The task is to find, among 10 crystals of space group C2, a crystal with a band gap of 0.579 eV within 0.090 eV. We calculate one candidate after another with PBE+D3(BJ), using GPAW. For the geometry, we rely on a prior relaxation with PBEsol. Each candidate comes with a known mean atomic mass, listed in the table below.

| candidate | mean atomic mass (u) |
|---|---|
| Ga2In3Sb5 | 109.27 |
| AgAuSn3 | 132.19 |
| Al6SbAs2P3 | 43.87 |
| NaLi2AgH8N4 | 13.05 |
| AlIn4As3P2 | 77.30 |
| AlGa2In3Sb6 | 103.45 |
| Ge5Sn2Pb3 | 122.22 |
| KCuH2O2 | 22.78 |
| ZnHg2Te3 | 141.56 |
| Si2Ge5Sn2Pb | 86.39 |

To choose the next candidate, I rely on earlier results for crystals of space group C2: those with a higher mean atomic mass mostly have a smaller band gap.

We start with Ge5Sn2Pb3, whose band gap comes out at 0.000 eV.

Because the result is too low, we move to a lower mean atomic mass and choose Si2Ge5Sn2Pb (86.39 u). Its result is 0.000 eV.

Since the last value is too low, the next candidate is AlIn4As3P2, with a lower mean atomic mass of 77.30 u. We obtain 0.518 eV.

This matches 0.579 eV within the tolerance, so the search ends here after three runs.